Search over pressure for a wanted Fermi velocity of HfN (rock salt)

Which pressure gives HfN (rock salt) a Fermi velocity of 11.501 ×10⁵ m/s within 0.030 ×10⁵ m/s? Runs with r2SCAN in the unnamed plane-wave code answer this. Only the settings 0, 5, 10 and 20 GPa are available for runs.

At 20 GPa: 11.809 ×10⁵ m/s.

The first run used the extreme setting, and its value was too high, so only settings on one side remain. Next is 5 GPa, giving 11.336 ×10⁵ m/s.

By a straight line through the last two runs, the target lies at about 10.2 GPa. Run at 10 GPa, the nearest available: 11.503 ×10⁵ m/s.

The search is complete after three runs, as this result lies within tolerance.